Using PBE in GPAW, I vary the biaxial strain in the (100) plane until the mean nearest-neighbour distance of SiGe4 (C2/m) is 2.4351 Å to within 0.0020 Å. My runs have to be done at one of -1.6, -0.8, 0, +0.8 and +1.6 %.

Starting at 0 %, I get 2.4457 Å. So far the result is too high. I know that stretching a crystal usually moves its atoms apart, so the next setting to try was -1.6 %. It gave 2.4253 Å. A straight line through the last two runs reaches the target at about -0.83 %. The nearest setting available is -0.8 %, which gives 2.4358 Å. That matches 2.4351 Å within tolerance. Done.